The aim is to find the biaxial strain in the (001) plane at which Zn2CdO3 (Cmc2_1) has a volume per atom of 13.639 Å³, to within 0.030 Å³. Calculations were carried out with MACE-MPA-0 in MACE 0.3.16. Only the following settings can be computed: -2, -1, 0, +1 and +2 %.

The search begins at 0 %, where the result is 13.764 Å³. The result up to this point is too high. Given that stretching a crystal usually gives it more volume, the setting −2 % is taken next, and it gives 13.480 Å³. Fitting a straight line to the two most recent points suggests about −0.9 %. The closest setting that can be used is −1 %, where the result is 13.626 Å³. The tolerance is satisfied with this run, which concludes the search after three runs.